We look for the biaxial strain in the (110) plane that brings the volume per atom of LaGa6Pd (P4/mmm) to 18.56 Å³, within 0.03 Å³, calculating each setting with PET-OMAD-S in UPET. Only the settings -3.6, -2.4, -1.2 and 0 % are available, so the search is limited to these values.

The first run, at 0 %, gives 18.66 Å³. So far the result is too high. We know that stretching a crystal usually gives it more volume, so the next run uses −2.4 %. It gives 18.38 Å³. Following a straight line through the two latest results, the target should lie near −0.9 %. The run at −1.2 %, the nearest setting, gives 18.50 Å³. The target of 18.56 Å³ lies between the results for −1.2 % and 0 %, which are neighbouring settings, but neither result is within the tolerance. The closest is −1.2 %, with 18.50 Å³. A straight line between the two results reaches the target at about −0.8 %.